Which of 13 crystals of four elements has a minimum direct gap of 0.408 eV within 0.100 eV? To answer this, candidates were calculated one after another using PBEsol as implemented in VASP.

The following table lists, for each candidate, the formation energy established in earlier calculations.

| candidate | formation energy (eV/atom) |
|---|---|
| BaSrZr2O6 (Fm-3m) | −3.38 |
| Li2AlGaO4 (Pmn2_1) | −2.44 |
| NaLiGa2Te4 (I-4) | −0.54 |
| AlGaIn4N6 (P3) | −0.33 |
| Hf2SnPb3O9 (P4/mmm) | −2.25 |
| La2MgTiO6 (P2_1/c) | −3.40 |
| MgGa2GeN4 (Pmm2) | −0.59 |
| Hf2TiSiO8 (I-4m2) | −3.31 |
| ZrTiCd2O6 (R3) | −2.39 |
| LaCN2Cl (P2_1/m) | −1.34 |
| Mg4HfSnO8 (P2/m) | −2.73 |
| Mg2BeCd2Te5 (R3m) | −0.49 |
| ZnAl2SiN4 (Pm) | −1.16 |

Among crystals of four elements, a higher formation energy has in earlier results mostly gone with a smaller minimum direct gap. The selection of candidates was guided accordingly.

1. The first calculation, for BaSrZr2O6, yields a minimum direct gap of 3.207 eV.
2. As the result exceeds the target, we turned to Mg2BeCd2Te5, whose formation energy is higher (−0.49 eV/atom). The calculated value is 1.412 eV.
3. Being above the target, this result points to a higher formation energy. AlGaIn4N6, with −0.33 eV/atom, was therefore calculated next and gives 0.418 eV.

This crystal is therefore the one sought, and the search ends here.